Searching crystals that contain arsenic for a target density

The aim is to find, among 11 crystals that contain arsenic, one whose density comes to 3.898 g/cm³, within 0.080 g/cm³. I ran PBE in the unnamed code for one candidate at a time. I already had the mean atomic mass of each candidate. The list follows.

```
candidate,mean atomic mass (u)
AlBAs2 (P-4m2),47
Al5GaSb2As4 (Cm),62
K4Na2Al2As3P (Cm),43
Al2GaSb2As (Imm2),74
Al6Sb2As3P (P3m1),55
Ga4Sb3As (Amm2),90
NaSc3HgSb3As (R3m),89
CaCdCoAs2 (I-4m2),72
CaCoPdAs2 (I-4m2),71
Al2In2AsP3 (Cmm2),56
NaMnAsO4 (Pnma),31
```

For crystals that contain arsenic, the earlier data suggest a pattern: the mean atomic mass and the density mostly rise together. So when I needed a higher density, I looked at candidates with a higher mean atomic mass.

1. First I calculated NaSc3HgSb3As and got 4.589 g/cm³.
2. Too high. I picked Al2GaSb2As next, with a lower mean atomic mass of 74 u, and obtained 4.394 g/cm³.
3. A straight line through the last two results puts the target at a mean atomic mass of about 36 u. Of the candidates left, NaMnAsO4 comes nearest with 31 u, and it gave 3.896 g/cm³.

The value is close enough to 3.898 g/cm³, so this crystal is the one I wanted, found after three runs.